The aim is to find, among 12 crystals of three elements, one with a transverse speed of sound of 4.15 km/s to within 0.20 km/s. I compute the transverse speed of sound for one candidate at a time using PET-MAD-S 1.6+D3(BJ) in UPET.

Below, the candidates are listed with their mean atomic mass, which is already known.

<table>
<tr><th>candidate</th><th>structure</th><th>mean atomic mass (u)</th></tr>
<tr><td>CaNb2O6</td><td>C2/m</td><td>35.8</td></tr>
<tr><td>Ba3CaBr8</td><td>Pm-3m</td><td>90.9</td></tr>
<tr><td>Al4AsP3</td><td>P-43m</td><td>34.5</td></tr>
<tr><td>ScNbF8</td><td>Amm2</td><td>29.0</td></tr>
<tr><td>Sc5In2N7</td><td>C2/m</td><td>39.5</td></tr>
<tr><td>CsSnI3</td><td>cubic perovskite</td><td>126.5</td></tr>
<tr><td>YSc4N5</td><td>I4/m</td><td>33.9</td></tr>
<tr><td>ScInN2</td><td>Pna2_1</td><td>46.9</td></tr>
<tr><td>NaSbF4</td><td>R-3m</td><td>36.8</td></tr>
<tr><td>B2PN</td><td>Pmc2_1</td><td>16.7</td></tr>
<tr><td>Al5AsN4</td><td>I-4</td><td>26.6</td></tr>
<tr><td>Al5As3P2</td><td>Imm2</td><td>42.2</td></tr>
</table>

Since earlier results for crystals of three elements mostly pair a higher mean atomic mass with a lower transverse speed of sound, I use the mean atomic mass to pick which candidate to try. For the first candidate, Al5As3P2, the calculation gives 3.65 km/s. The result falls short of the target. I therefore choose Al4AsP3, whose mean atomic mass is lower at 34.5 u, and obtain 4.08 km/s. This crystal is the one sought, as its value is close enough to 4.15 km/s to meet the tolerance.